Which of 9 point defects in crystals that contain bromine has a substitution energy of 1.47 eV, within 0.05 eV? Candidates are calculated one by one with PBE in the unnamed plane-wave code.

The distance to the site's neighbours of every candidate is known from earlier calculations and listed below.

```json
[
  {"candidate": "Ag4Br3Cl", "crystal structure": "Pm-3m", "defect": "Zn-doped, cell of 32 atoms", "mean distance to neighbours (Å)": 2.7525},
  {"candidate": "Ti2Br3Cl3", "crystal structure": "–", "defect": "Pb-doped, sheet, cell of 32 atoms", "mean distance to neighbours (Å)": 2.9231},
  {"candidate": "AuBr", "crystal structure": "Fddd", "defect": "Te-doped, +2% biaxial strain in the (110) plane, cell of 32 atoms", "mean distance to neighbours (Å)": 2.5348},
  {"candidate": "SrHBr", "crystal structure": "P4/nmm", "defect": "Cl-doped, cell of 48 atoms", "mean distance to neighbours (Å)": 3.2273},
  {"candidate": "CdBr2", "crystal structure": "–", "defect": "Au-doped, sheet, cell of 36 atoms", "mean distance to neighbours (Å)": 2.8393},
  {"candidate": "Cs3Sb2Br9", "crystal structure": "P-3m1", "defect": "Pb-doped, cell of 28 atoms", "mean distance to neighbours (Å)": 2.9660},
  {"candidate": "Ag3Br2Cl", "crystal structure": "P-3m1", "defect": "Hg-doped, cell of 24 atoms", "mean distance to neighbours (Å)": 3.0284},
  {"candidate": "KBa2AsBr2", "crystal structure": "P-6m2", "defect": "Sr-doped, cell of 24 atoms", "mean distance to neighbours (Å)": 3.3796},
  {"candidate": "Cs2BrCl", "crystal structure": "R-3m", "defect": "I-doped, cell of 28 atoms", "mean distance to neighbours (Å)": 3.7977}
]
```

For point defects in crystals that contain bromine, a larger distance to the site's neighbours has mostly come with a lower substitution energy in earlier results, and the choice uses this.

First up: Sr-doped KBa2AsBr2. Result: 0.17 eV. Below target, so Au-doped CdBr2 is chosen for its smaller distance to the site's neighbours of 2.8393 Å. It yields 2.63 eV. The last two points suggest, on a straight line, a distance to the site's neighbours of about 3.0941 Å. With 3.0284 Å, Hg-doped Ag3Br2Cl is the closest remaining choice, giving 0.52 eV. Linear estimate from the last two results: a distance to the site's neighbours near 2.9433 Å. Of the remaining candidates, Pb-doped Ti2Br3Cl3, at 2.9231 Å, comes nearest. Result: 1.45 eV. With this result, the crystal sought is identified.